# Thickness of a film with (001) faces required for a target electron affinity in CaSe (rock salt)

This memo describes a search for the thickness of a film with (001) faces at which CaSe (rock salt) has an electron affinity of 2.136 eV, within 0.010 eV. Each run is a calculation with HSE06@PBE in GPAW. All calculations used structures that had been relaxed beforehand with PBEsol. Only the settings 5.9, 8.8, 11.8 and 14.7 Å can be used for the calculations.

The search begins at 5.9 Å. The result is 1.913 eV. The starting setting sat at the edge of what is available, and the value it produced is too low. That leaves only settings on one side. Running 8.8 Å next gives 1.992 eV.

The value approached the target without reaching it, so the next run moves on to 14.7 Å. It gives 2.132 eV. That is within the accepted range of the target, so the search finishes here.